**Search of crystals of space group C2/m for a given formation energy**

Target: a formation energy of -0.4265 eV/atom within 0.0900 eV/atom, among 15 crystals of space group C2/m. Each candidate is calculated in turn with r2SCAN in the unnamed plane-wave code. For each candidate, the mean nearest-neighbour distance from earlier calculations is as follows.

```json
[
  {"candidate": "GdGa3O6", "mean nearest-neighbour distance (Å)": 1.8993},
  {"candidate": "Ca3Zr2HfN6", "mean nearest-neighbour distance (Å)": 2.3028},
  {"candidate": "AlGa2Cu3S6", "mean nearest-neighbour distance (Å)": 2.2044},
  {"candidate": "Co3Ni2Si10", "mean nearest-neighbour distance (Å)": 2.2919},
  {"candidate": "BaW2O6", "mean nearest-neighbour distance (Å)": 1.9871},
  {"candidate": "HfTiMo2Si4", "mean nearest-neighbour distance (Å)": 2.5299},
  {"candidate": "YSc2In2N5", "mean nearest-neighbour distance (Å)": 2.2713},
  {"candidate": "Ni5Si3Ge2", "mean nearest-neighbour distance (Å)": 2.3380},
  {"candidate": "PbSbS2Br", "mean nearest-neighbour distance (Å)": 2.7195},
  {"candidate": "Hf6Al2CN", "mean nearest-neighbour distance (Å)": 2.3783},
  {"candidate": "BaMg2Hg3O6", "mean nearest-neighbour distance (Å)": 2.0602},
  {"candidate": "AlGaW2B2", "mean nearest-neighbour distance (Å)": 2.1613},
  {"candidate": "Sr4NbAlO8", "mean nearest-neighbour distance (Å)": 2.1063},
  {"candidate": "Nb2Se5", "mean nearest-neighbour distance (Å)": 2.4156},
  {"candidate": "AlIn2Cu3O6", "mean nearest-neighbour distance (Å)": 1.9020}
]
```

The choice is guided by earlier results for crystals of space group C2/m: where the mean nearest-neighbour distance is larger, the formation energy is mostly higher as well. BaMg2Hg3O6 comes first and gives -1.6588 eV/atom. The result is too low, so Hf6Al2CN follows, with a larger mean nearest-neighbour distance of 2.3783 Å. It yields -0.8805 eV/atom. By a straight line through the last two results, the target lies at a mean nearest-neighbour distance of about 2.5639 Å. HfTiMo2Si4 (2.5299 Å) is nearest and yields -0.3863 eV/atom. This crystal meets the target -0.4265 eV/atom within the tolerance and ends the search after three runs.